A target ionisation energy among films with (110) faces

Calculations with PBEsol in GPAW are run on 13 films with (110) faces in turn. The aim is an ionisation energy of 4.42 eV. The tolerance is 0.10 eV.

For each candidate, the band gap is already known from earlier calculations. The table shows these values.

```
candidate       crystal structure                     film  band gap (eV)
BN(110)               zinc blende                    7.7 Å            2.4
GaAgTe2(110)                I-42d                    4.4 Å            1.8
Sc2InN3(110)               I4/mmm                    6.8 Å            1.3
CaTe(110)               rock salt                    8.9 Å            1.5
AlAgSe2(110)                I-42d                    8.4 Å            1.7
SiO2(110)                  C222_1                    8.7 Å            5.2
MgO(110)                rock salt                    4.5 Å            1.3
LuPO4(110)               I4_1/amd                    4.8 Å            4.4
CdSe(110)             zinc blende                    6.4 Å            1.5
LiI(110)                        –  10 Å, Li at the surface            3.6
TaNO(110)                    C2/m                    7.4 Å            2.4
In2AsP(110)                 I-42d                    6.3 Å            0.4
Sn3Se3S2O(110)                  –    8 Å, O at the surface            0.6
```

For films with (110) faces, earlier results show a trend. Where the band gap is larger, the ionisation energy is mostly higher. The choice of candidates follows this trend.

The search begins with Sc2InN3(110), which gives an ionisation energy of 4.13 eV. This result is too low. The next candidate therefore has a larger band gap. It is AlAgSe2(110), with a band gap of 1.7 eV. Its result is 5.77 eV. Since the value is too high, the next crystal needs a smaller band gap. CaTe(110) has a band gap of 1.5 eV. Its calculated value is 4.43 eV. This crystal meets the tolerance. The search among candidates is complete.